### Crystals of space group P6/mmm: looking for a chosen density of states near the Fermi level

This search covers 15 crystals of space group P6/mmm. The goal is a density of states near the Fermi level of 0.15 states/eV per atom within 0.02 states/eV per atom, and we calculate candidates one at a time using PW91 in GPAW. From earlier calculations, the volume per atom is already known for every candidate:

| candidate | volume per atom (Å³) |
|---|---|
| LaPb2 | 32.22 |
| TiB2 | 8.56 |
| LaCu2 | 20.98 |
| HfBe5 | 10.22 |
| ZrBe5 | 10.42 |
| HfGa2 | 17.64 |
| ZrB2 | 10.25 |
| LaSi2 | 21.77 |
| Si2Sn | 20.65 |
| HfC2 | 9.75 |
| ScB2 | 10.02 |
| ScBe5 | 10.43 |
| MnB2 | 7.60 |
| HfB2 | 9.97 |
| LaGa2 | 24.25 |

To pick the next candidate, it helps that in earlier results for crystals of space group P6/mmm, those with a larger volume per atom mostly had a higher density of states near the Fermi level. Our first calculation is for Si2Sn and gives 0.60 states/eV per atom. Being too high, this points towards a smaller volume per atom. The candidate TiB2, with a volume per atom of 8.56 Å³, gives 0.14 states/eV per atom. So this is the one, and no further candidates need checking.